Our target is a volume per atom of 12.29 Å³ for Co3NiSi8 (R-3m), with a tolerance of 0.06 Å³. The setting we vary is the pressure, and each run uses PBE in Quantum ESPRESSO. Calculations are available only at the following settings: 0, 5, 10 and 20 GPa.

At 0 GPa, the first calculation gives 12.90 Å³. The next run uses 5 GPa. It was chosen because the value so far is too high and because pressure lowers the volume per atom. The result is 12.55 Å³. Drawing a straight line through the last two results, we expect the target near 8.7 GPa. We run the closest available setting, 10 GPa, and get 12.26 Å³. Since this is close enough to 12.29 Å³, within the tolerance, no further runs are needed. The search took three runs in total.

The following table gives each run from the steps above, in the order in which they were made.

```
pressure (GPa),volume per atom (Å³)
0,12.90
5,12.55
10,12.26
```